### Finding the pressure at which MgPbF6 (P4/mmm) has a desired volume per atom

Using VASP with r2SCAN, we searched for the pressure that brought the volume per atom of MgPbF6 (P4/mmm) to 16.9 Å³, within a tolerance of 0.1 Å³. Only the settings 0, 1.5, 3, 4.5 and 6 GPa were available for the calculations.

The starting point was 4.5 GPa, with a result of 16.6 Å³. The value obtained so far was too low. Since pressure lowers the volume per atom, the search moved to 3 GPa, which gave 16.9 Å³. The result was accordingly accepted as matching the target of 16.9 Å³, and the search was stopped.